This section searches 16 crystals that contain nitrogen for a band gap of 3.70 eV, with a tolerance of 0.20 eV. Each candidate is calculated in turn with GLLB-SC using GPAW. Structural relaxation preceded these calculations and was performed with PBEsol.

The following table gives the known mean atomic mass of every candidate.

| candidate | mean atomic mass (u) |
|---|---|
| ZnSiN2 (P3m1) | 30.37 |
| HfSi4GeN8 (I-4) | 33.97 |
| CdGeN2 (R-3m) | 53.26 |
| HfSi5N8 (R-3m) | 30.78 |
| BN (zinc blende) | 12.41 |
| Sr6BiSbN2 (Fm-3m) | 88.45 |
| NaNO2 (Imm2) | 17.25 |
| Ca3CdI2N2 (Cmm2) | 64.31 |
| Si5PbN8 (F-43m) | 32.83 |
| Si3Ge3N8 (R-3m) | 29.59 |
| Si5GeN8 (I-4) | 23.22 |
| Ga3AlN4 (Cm) | 36.52 |
| Ca2MgHgI2N2 (Cmm2) | 73.36 |
| AlB2N3 (I-4m2) | 15.10 |
| Al2GaInN4 (P4/mmm) | 36.82 |
| ZrSi4GeN8 (F-43m) | 27.73 |

For crystals that contain nitrogen, earlier results indicate that the mean atomic mass and the band gap mostly move in opposite directions: a higher mean atomic mass tends to accompany a smaller value of band gap. The choice of candidates follows this.

The calculation for Si3Ge3N8, taken first, yields 4.50 eV. Too high a value calls for a higher mean atomic mass, so Al2GaInN4 (36.82 u) follows. It gives 2.38 eV. A straight line through the previous two results reaches the target at a mean atomic mass of about 32.32 u. Calculating Si5PbN8, the closest remaining candidate at 32.83 u, gives 3.60 eV. This is the crystal that was looked for, and the search ends.